# Finding the right share of Ge replaced by Si for the lattice parameter a of PdGe (Pnma)

For PdGe (Pnma), we want a lattice parameter a of 5.74 Å (within 0.01 Å) and ask which share of Ge replaced by Si gives it. Calculations with WC in SIESTA 5.4.2 were used to find out. The calculations could be done at 0, 25, 50, 75 and 100 % only.

The first run, at 100 %, gives 5.65 Å. The value from the first run, at the extreme setting, was too low. With only one direction left to go, we moved on to 75 %. This run gave 5.71 Å. Since the last step helped but did not reach the target, we continued to 50 %, which gives 5.74 Å. We stopped here, since this result is within the tolerance. In total the search took three runs.